The search varies the pressure until the lattice parameter a of CoWP (Pnma) matches 5.7457 Å within 0.0030 Å, using PET-MAD-S 1.6 in UPET 0.3.1. Runs are possible at 0, 3, 6 and 12 GPa only.

A first run at 0 GPa returns 5.7653 Å.
The current value is too high. It is known that pressure usually shortens the lattice parameters. This points the search to 6 GPa, and the run there gives 5.7324 Å.
By a linear estimate from the last two runs, the target lies at about 3.6 GPa. At the nearest setting, 3 GPa, the result is 5.7474 Å.
This lies within the tolerance, so the search stops here.